Adjustment of the lattice parameter a of Cs2PtCl4 (P4/mmm) by share of Cl replaced by I

The aim is to determine the share of Cl replaced by I for which Cs2PtCl4 (P4/mmm) attains a lattice parameter a of 8.138 Å, within a tolerance of 0.040 Å. The calculations are carried out in the unnamed plane-wave code with PBEsol. Calculations are available only at the following settings: 0, 50, 75 and 100 %.

At 50 %, the initial calculation yields 7.591 Å.

The value is too low, and one run alone does not indicate how the setting should change. A second calculation at 75 % yields 7.914 Å.

From the last two runs, a linear estimate puts the target at about 92 %. Of the settings available, 100 % lies closest, and there the result is 8.111 Å.

The run at 100 %, giving 8.111 Å, satisfies the target of 8.138 Å. In all, three runs were made.